# Matching a target density within crystals that contain silicon

13 crystals that contain silicon are candidates. Target density: 2.261 g/cm³, within 0.300 g/cm³. Each is calculated in turn with PBEsol in the unnamed plane-wave code.

Known mean atomic mass of the candidates:

```
candidate	mean atomic mass (u)
Si13C (R3)	26.94
CoNi2PdSi2Ge2 (Pm)	60.52
Cd2SiGeAsP3 (P1)	61.67
RuSi (CsCl type)	64.58
MoSiC2 (R3m)	37.01
Si5Ge3C2 (Cm)	38.23
ZrSiGeSnO8 (P-1)	36.55
Si5SnC6 (P3m1)	27.60
LaYSi2O7 (C2)	36.00
La2AuPt3Si4 (Amm2)	117.24
PdPt5Si5Ge (Pmm2)	107.91
Si4Ge4SnPbC2 (Cm)	62.73
Si3GeC (Cm)	33.78
```

Earlier results for crystals that contain silicon show that those with a higher mean atomic mass mostly have a higher density. This guides the choice. Si4Ge4SnPbC2 first: 5.382 g/cm³. The result is too high, so Si3GeC follows, its mean atomic mass lower at 33.78 u. Result 3.475 g/cm³. This is too high, so a crystal with a lower mean atomic mass is taken next: Si13C, whose mean atomic mass is 26.94 u. It gives 2.454 g/cm³. This crystal lies within tolerance of the target, and the search is complete.